# Determination of the biaxial strain in the (001) plane at which Mg3BN3 (P4/mmm) attains a prescribed band gap

The following question is considered: at which biaxial strain in the (001) plane is a band gap of 1.16 eV obtained for Mg3BN3 (P4/mmm), within 0.02 eV? It is answered by calculations with HSE12s in VASP. All calculations were performed on structures that had been relaxed with HSE06 beforehand. The settings open to calculation are restricted to -2, -1, 0, +1 and +2 %.

The first run, at 0 %, gives 1.37 eV. Because the value is too high and the direction of the required change is not yet known, a second calculation is performed at +1 %. The result is 1.26 eV. A straight line through the last two runs reaches the target at about +1.9 %. The nearest available setting is +2 %, which gives 1.16 eV. Since this falls within the tolerance, the search is complete, three runs having been made.

The following table records all of the runs described above, in chronological order.

```
strain (%)	band gap (eV)
0	1.37
1	1.26
2	1.16
```